Setting the volume per atom of BaSrFeBiSe6 (F-43m) through the choice of pressure

Which pressure gives BaSrFeBiSe6 (F-43m) a volume per atom of 28.52 Å³, within 0.05 Å³? Runs with MACE-MPA-0 in MACE 0.3.16 settle it. The available settings are 0, 0.5, 1 and 1.5 GPa, and no others.

Starting point: 0 GPa, giving 28.87 Å³. The current result is too high. Because pressure lowers the volume per atom, the step goes to 1 GPa. It gives 28.23 Å³.

From a straight line through the last two points, the target lies at about 0.55 GPa. At 0.5 GPa, the nearest available setting, the run gives 28.54 Å³. The result is close enough to 28.52 Å³, and the search ends here.